The minimum direct gap of BaTiO3 (R3m) is to be brought to 2.45 eV, within 0.03 eV, by choosing the biaxial strain in the (11-20) plane. Each run is a PBEsol calculation in the unnamed code. The runs are restricted to -1.6, -0.8, 0, +0.8 and +1.6 %, and no other settings are available.

Starting at +1.6 %, the calculation gives 2.83 eV. The first run, at the outermost setting, gave a value that is too high. With that, the search can only move in one direction. Next comes 0 %, with a result of 2.61 eV. Linearly, the target would lie at about -1.16 %. The closest setting available is -0.8 %. It gives 2.46 eV. This is within the tolerance of the target, so the search ends here.